A search among crystals of space group I4mm for a chosen volume per atom

Here the question is which of 11 crystals of space group I4mm reaches a volume per atom of 12.3 Å³, give or take 0.3 Å³. The volume per atom is computed for one candidate at a time, with PET-OMat-S in UPET 0.3.1. For all candidates, the mean atomic mass is known in advance:

\begin{tabular}{lr}
\hline
candidate & mean atomic mass (u) \\
\hline
VSiGe & 51 \\
ZrTi3CrN5 & 36 \\
YAlInN3 & 45 \\
Zr4Ti4CuAg3 & 79 \\
LaNi2SiBi & 99 \\
TiCoNiSi6 & 37 \\
LaRhGe3 & 92 \\
BaSrRhO4 & 56 \\
LaRhSi3 & 65 \\
LaRhSn3 & 120 \\
Ru8Ge2BP & 83 \\
\hline
\end{tabular}

For crystals of space group I4mm, earlier results suggest that the volume per atom is mostly larger where the mean atomic mass is higher. We use this as a guide.

1. The first candidate is LaRhGe3, and its volume per atom comes out as 20.3 Å³.
2. The result lies above the target, so we pick YAlInN3, whose mean atomic mass of 45 u is lower. Its result is 12.4 Å³.

This crystal meets the target within the tolerance, and no further candidates need to be checked.